## The mean nearest-neighbour distance of crystals that contain aluminium and the choice of a crystal

Calculations with PBEsol in VASP 6.6.1 are used to find which of 11 crystals that contain aluminium has a mean nearest-neighbour distance of 2.685 Å, within 0.010 Å. They are made for one candidate at a time. Before any calculation, we have the mean atomic mass of each candidate, as listed below.

| candidate | mean atomic mass (u) |
|---|---|
| Mn2AlAu (P4/mmm) | 83.46 |
| V3Al3P8 (P-6) | 34.40 |
| Al4Sb3P (I-42m) | 63.02 |
| ZrAlWC (P-3m1) | 78.51 |
| Al4C2SO (Pm) | 22.50 |
| Al6GaInAs8 (P1) | 59.11 |
| AlGaNiPd (P4mm) | 65.45 |
| Al5Ni2Cu2Ir (Cm) | 57.16 |
| Al3AgAs2Se2 (P-4m2) | 62.08 |
| MnAlFePt (F-43m) | 83.21 |
| AlCuSn (I4mm) | 69.75 |

Among crystals that contain aluminium, a higher mean atomic mass has mostly gone together with a larger mean nearest-neighbour distance in earlier results, and the search makes use of this.

Starting with Al3AgAs2Se2, we find a mean nearest-neighbour distance of 2.461 Å. The value falls short, so we pick Mn2AlAu, whose mean atomic mass is higher at 83.46 u. It yields 2.677 Å. Since the result is within the tolerance, the search has found its crystal.